Using WC in SIESTA 5.4.2, we calculated the elastic constant C11 for one candidate at a time in order to find which of 12 crystals that contain barium reaches 101.5 GPa within 9.0 GPa. The formation energy of each candidate, as obtained in earlier calculations, appears in the table below.

```json
[
  {"candidate": "BaAgBi", "structure": "P6_3/mmc", "formation energy (eV/atom)": -0.7060},
  {"candidate": "Ba2TiPbO6", "structure": "Fm-3m", "formation energy (eV/atom)": -2.6671},
  {"candidate": "BaSnO3", "structure": "cubic perovskite", "formation energy (eV/atom)": -2.3255},
  {"candidate": "BaLi2Se2", "structure": "I4/mmm", "formation energy (eV/atom)": -1.6798},
  {"candidate": "BaCa2PbS", "structure": "P4/mmm", "formation energy (eV/atom)": -1.1498},
  {"candidate": "Ba2ZrPbO6", "structure": "P4/mmm", "formation energy (eV/atom)": -2.6686},
  {"candidate": "BaAu2O2", "structure": "I4_1/amd", "formation energy (eV/atom)": -1.1937},
  {"candidate": "Ba2CaB2O6", "structure": "R-3m", "formation energy (eV/atom)": -3.0349},
  {"candidate": "BaPbH6", "structure": "R-3m", "formation energy (eV/atom)": 0.0405},
  {"candidate": "BaZrO3", "structure": "cubic perovskite", "formation energy (eV/atom)": -3.5360},
  {"candidate": "BaCa2PbSe", "structure": "P4/mmm", "formation energy (eV/atom)": -0.9946},
  {"candidate": "Ba3AgN", "structure": "P6_3/mmc", "formation energy (eV/atom)": -0.4995}
]
```

For crystals that contain barium, previous calculations indicate that those with a higher formation energy mostly have a lower elastic constant C11, and the next candidate was chosen on this basis.

Ba3AgN was calculated first, with an elastic constant C11 of 31.9 GPa.

The result lies below the target. The next candidate, BaAu2O2, has a lower formation energy (-1.1937 eV/atom) and gave 102.7 GPa.

This crystal thus satisfies the target of 101.5 GPa and concludes the search.